## Setting the lattice parameter a of GeSn2 (P-3m1) by variation of pressure

The aim is to find the pressure that brings the lattice parameter a of GeSn2 (P-3m1) to 4.447 Å, within a tolerance of 0.006 Å. The calculations are carried out with PBE in VASP. It should be recorded that runs were possible at 0, 1.5, 3 and 4.5 GPa and at no other settings.

The series began at 0 GPa, with a result of 4.498 Å. Since the value so far is too high and pressure usually shortens the lattice parameters, the search continued with 3 GPa. This run gave 4.406 Å.

According to a linear estimate based on the last two runs, the target lies at about 1.7 GPa. The nearest possible setting is 1.5 GPa, and it gave 4.449 Å. The result agrees with the target of 4.447 Å within the tolerance, so no further runs are needed. The search took three runs.